For CeO (rock salt), the biaxial strain in the (111) plane is varied until the volume per atom lies within 0.010 Å³ of 14.691 Å³. The volume per atom at each setting is calculated with PBEsol in VASP 6.6.1. Runs are available only at -1.5, -1, -0.5 and 0 %.

We begin at 0 % and obtain 14.830 Å³. The last result is too high. Given that stretching a crystal usually gives it more volume, the search continues with −0.5 %. The result there is 14.757 Å³. The last two results, joined by a straight line, point to about −0.95 %. We run the nearest available setting, −1 %, and obtain 14.685 Å³. This meets the target of 14.691 Å³ within the allowed deviation. No further runs are needed.